### Finding the biaxial strain in the (0001) plane that gives CsMnI3 (P6_3/mmc) a chosen mean nearest-neighbour distance

Suppose we need the mean nearest-neighbour distance of CsMnI3 (P6_3/mmc) to be 3.189 Å, within 0.002 Å. We find the biaxial strain in the (0001) plane that achieves this by calculating with r2SCAN in VASP 6.6.1 at one setting after another. The available settings are 0, +1, +2 and +3 %. Any answer therefore has to be one of these values.

To start, we try +2 %, which gives 3.178 Å.

The result so far is too low. Since stretching a crystal usually moves its atoms apart, the next setting should lie on the side that corrects this, so we ran +3 %, which gave 3.188 Å.

This meets the target within the tolerance, and the search stops here. All together, two runs were made.